## Transverse strain of KCl (rock salt) as a function of strain along [111] under uniaxial stress

For KCl (rock salt), the transverse strain depends on the strain along [111] under uniaxial stress. This search finds the strain along [111] under uniaxial stress that gives a transverse strain of -0.35 %, within 0.03 %. The calculations are done with PBEsol in Quantum ESPRESSO 7.5. Calculations are restricted to the settings -1, -0.5, +0.5 and +1 %.

At -0.5 %, the first run gives 0.17 %. The value so far is too high. Since a crystal that is stretched in one direction usually shrinks across it, the next setting is taken from the side this points to. That setting is +0.5 %. It gives -0.17 %. The linear estimate through the two latest points is +1.03 %. Rounded to an available setting, this is +1 %. The calculation there gives -0.34 %. The result matches the target of -0.35 % within the tolerance. No further runs are needed.